### Setting the lattice parameter a of Be4TeO7 (F-43m) by adjustment of the pressure

The question is at which pressure the lattice parameter a of Be4TeO7 (F-43m) reaches 7.6584 Å, to within 0.0070 Å. Calculations with UPET 0.3.1 at the PET-OMat-S level are used to answer it. Calculations are, however, available only at 0, 3, 6 and 12 GPa, so the answer must be drawn from these settings alone.

The first run, at 12 GPa, gives 7.5136 Å. It is known that pressure usually shortens the lattice parameters. As the result obtained so far is too low, the search moves accordingly to 6 GPa, where the value is 7.5818 Å. On a linear estimate, the target should be met at approximately -0.7 GPa. The closest setting on offer is 0 GPa, and there the result is 7.6612 Å. This falls within the tolerance, and the search concludes after three runs.